For Ca3AsN (Pnma), which biaxial strain in the (010) plane gives a mean nearest-neighbour distance of 2.5244 Å? A result within 0.0007 Å counts. We find out with PBEsol in VASP. Keep the available settings in mind. They are 0, +0.5, +1 and +1.5 %, and nothing in between.

The first run, at +1 %, gives 2.5200 Å. With the value too low, we look to what we know: stretching a crystal usually moves its atoms apart. This points to +1.5 %, which gives 2.5249 Å. That is within the tolerance, so the search stops here.